Which of 10 crystals of space group Pm has a maximum zone-centre phonon frequency without LO shift of 990 cm⁻¹, within 20 cm⁻¹? The maximum zone-centre phonon frequency without LO shift is calculated for one candidate at a time, with PBEsol in the unnamed plane-wave code. Earlier calculations give the volume per atom of each candidate. The table lists them.

| candidate | volume per atom (Å³) |
|---|---|
| K2NbVO6 | 13.82 |
| Ti3NbSi3Ge | 14.85 |
| Si3C | 14.69 |
| AlGaSbP | 24.28 |
| Ta3VS10 | 26.41 |
| Si3Ge2SnN8 | 11.88 |
| ZrHfTi2Si4 | 15.82 |
| HfTi2MoSi4 | 14.84 |
| LaLuY2O6 | 13.75 |
| Si4GeSnN8 | 11.69 |

A rule from earlier results applies to crystals of space group Pm. Those with a larger volume per atom mostly have a lower maximum zone-centre phonon frequency without LO shift. So the volume per atom guides the choice. Candidate one is ZrHfTi2Si4. Its calculated maximum zone-centre phonon frequency without LO shift is 437 cm⁻¹. Too low. We move to a smaller volume per atom and pick Si4GeSnN8 (11.69 Å³). The result is 1056 cm⁻¹. Next comes a linear estimate: a volume per atom of about 12.13 Å³. That points to Si3Ge2SnN8, whose volume per atom is 11.88 Å³. It gives 989 cm⁻¹. Close enough. This is the crystal with a result near 990 cm⁻¹, and no more candidates are needed.